**Matching a wanted elastic constant C12 within crystals of space group R3m that contain carbon**

Which of 13 crystals of space group R3m that contain carbon has an elastic constant C12 of 134.78 GPa, within 5.00 GPa? The elastic constant C12 is calculated with PET-OMAD-S in UPET 0.3.1, one candidate at a time. The volume per atom of each candidate is known from earlier calculations. The values are listed below.

```
candidate  volume per atom (Å³)
Zr3CN                    14.744
TiTaSiC                  13.208
NbVBC                    10.345
Ta3GeSnC3                15.983
HfVCN                    10.188
VWAsC                    12.536
ZrNbC                    15.255
GeSnPb3C3                20.384
Ti3VC2N2                  9.316
TiRuCN                    9.793
HfTi3CN3                 10.002
TaMoCN                   10.539
Ta2V2SiC3                11.230
```

In earlier results for crystals of space group R3m that contain carbon, the volume per atom and the elastic constant C12 mostly move in opposite directions. A larger volume per atom thus points to a lower elastic constant C12. This guides the choice.

NbVBC is calculated first. It gives 154.85 GPa.

The result is too high. We turn to a larger volume per atom and choose VWAsC (12.536 Å³). It yields 133.43 GPa.

The crystal matches the target within the tolerance. The search ends.